Question: which of 14 crystals that contain tin reaches a maximum zone-centre phonon frequency without LO shift of 1042.3 cm⁻¹, within 30.0 cm⁻¹? I answer it one calculation at a time, with SevenNet-0+D3(BJ) in SevenNet. The mean nearest-neighbour distance of every candidate is already known from earlier calculations. I list them here.

```
candidate,mean nearest-neighbour distance (Å)
SnSiO4 (Imm2),1.700
ZrHfSn2S8 (Pm),2.558
TiSnS4 (P-3m1),2.495
Sn3Se5S (P3m1),2.706
Ba3HfSn2O9 (P4/mmm),2.253
Mg2GeSnO6 (R3),1.967
Ba3Ti2SnO9 (Cmm2),2.124
TiSnPb2O6 (P2_1/c),2.120
Sc2Cd3SnO8 (Cm),2.093
ZnSnO2 (I4mm),2.098
HfSn3SeS7 (Pm),2.570
SnSiO4 (P6_3mc),1.667
Zr2SiSnO8 (Cmm2),1.932
GeSn3Se7S (Pm),2.625
```

I rely on a trend seen in earlier results for crystals that contain tin: a larger mean nearest-neighbour distance usually means a lower maximum zone-centre phonon frequency without LO shift.

1. Starting with TiSnPb2O6: 746.2 cm⁻¹.
2. Below target. The next choice is SnSiO4 (Imm2), with a smaller mean nearest-neighbour distance of 1.700 Å, giving 1059.9 cm⁻¹.

So this is the one, and I stop here.